A crystal with a set volume per atom, sought among crystals of space group R3m that contain arsenic

We look among 11 crystals of space group R3m that contain arsenic for one with a volume per atom of 22.997 Å³, within 0.400 Å³. The candidates are calculated one after the other with PET-MAD-S 1.6, using UPET. The mean atomic mass of each candidate is known already. The values are these:

| candidate | mean atomic mass (u) |
|---|---|
| AlIn4As4P | 82 |
| Al2In3Sb4As | 96 |
| In5Sb4As | 114 |
| Al2Ga2As3N | 54 |
| Ga3AlAs4 | 67 |
| GaInBiAs | 117 |
| GaInSbAs | 95 |
| Ga2In3As3P2 | 77 |
| ZnSiSbAs | 73 |
| Y4CdAs4S | 80 |
| GaIn4As2P3 | 77 |

Within crystals of space group R3m that contain arsenic, earlier calculations suggest that a higher mean atomic mass usually comes with a larger volume per atom. That tendency guides which candidate is tried next.

1. First, In5Sb4As is calculated, giving 33.588 Å³.
2. That is too high, so the next candidate is a crystal with a lower mean atomic mass: Ga3AlAs4, whose mean atomic mass is 67 u. It gives 22.839 Å³.

Since this agrees with 22.997 Å³, the crystal sought has been found, after two runs.